# Si2GeSnC2 (Cm): density as a function of biaxial strain in the (100) plane

For Si2GeSnC2 (Cm), the biaxial strain in the (100) plane was sought at which the density equalled 4.786 g/cm³ to within 0.010 g/cm³. The density was calculated with PBE using GPAW 26.7.0. The calculations were restricted to -1.5, -0.75, 0, +0.75 and +1.5 %, and no other settings were available.

At 0 %, the initial calculation yielded 4.844 g/cm³.

The current value was too high, and because stretching a crystal usually lowers its density, the search turned to the side this implied. At +0.75 % the result was 4.787 g/cm³. As this was within the tolerance, the search stopped at that point.